The task is to find the biaxial strain in the (11-20) plane at which AlGaO3 (R3c) has an electronic permittivity of 3.810, within 0.005. Each trial is a PBEsol calculation in VASP 6.6.1. The settings at which a run can be made are -2, -1, 0, +1 and +2 %, and none besides.

The opening run is made at 0 %, and it returns 3.801. The value is below the target. One run alone does not show the direction to move in, so we try +2 % next and obtain 3.856. The runs at 0 % and +2 % bracket the target. A run at +1 %, inside that interval, yields 3.826. The neighbouring settings 0 % and +1 % give results on either side of the target of 3.810, and neither is within the tolerance. Of the two, 0 % comes closer, with 3.801. If the result varied linearly between them, the target would be reached at about +0.4 %.